Tuning the density of ZrHfSe4 (I-4m2) through the biaxial strain in the (001) plane

To find the biaxial strain in the (001) plane at which ZrHfSe4 (I-4m2) has a density of 6.411 g/cm³, within 0.010 g/cm³, a series of PBEsol calculations was run in VASP. Only the settings 0, +0.75, +1.5 and +2.25 % were available for the runs.

At +2.25 %, the first calculation gives a value of 6.211 g/cm³.

At this point the result is too low. It is known that stretching a crystal usually lowers its density. This points the search toward +0.75 %, where the value is 6.349 g/cm³.

A straight line through the last two runs reaches the target at about +0.08 %. The nearest available setting is 0 %, which gives 6.417 g/cm³.

This is within the tolerance of the target, so the search ends here.

The following table gathers every run from the preceding description, in chronological order.

```
strain (%)  density (g/cm³)
2.25                  6.211
0.75                  6.349
0                     6.417
```